### A search through crystals of space group P4/nmm for a wanted value of maximum zone-centre phonon frequency without LO shift

Which of 10 crystals of space group P4/nmm has a maximum zone-centre phonon frequency without LO shift of 194.95 cm⁻¹, within 5.00 cm⁻¹? The maximum zone-centre phonon frequency without LO shift is calculated with PBEsol in GPAW, one candidate at a time. The table below lists the bulk modulus for each candidate, taken from earlier calculations.

| candidate | bulk modulus (GPa) |
|---|---|
| HfSiTe | 57.47 |
| KMgBi | 21.92 |
| KMgP | 32.67 |
| CsKS | 18.43 |
| KNaSe | 20.80 |
| KMgSb | 24.91 |
| RbMgSb | 22.75 |
| CsMgSb | 19.87 |
| CoAg | 150.18 |
| KCdP | 33.37 |

Earlier calculations on crystals of space group P4/nmm show that the maximum zone-centre phonon frequency without LO shift mostly increases with the bulk modulus. This rule, which we apply only to crystals of space group P4/nmm, guides the choice.

Our first choice is KMgBi, which gives 249.61 cm⁻¹. We are above the target, so we move to CsKS, with a lower bulk modulus of 18.43 GPa. Its result is 187.44 cm⁻¹. Too low. We therefore choose KNaSe, whose bulk modulus is higher (20.80 GPa), and find 192.39 cm⁻¹. That matches the target of 194.95 cm⁻¹, and the search is complete.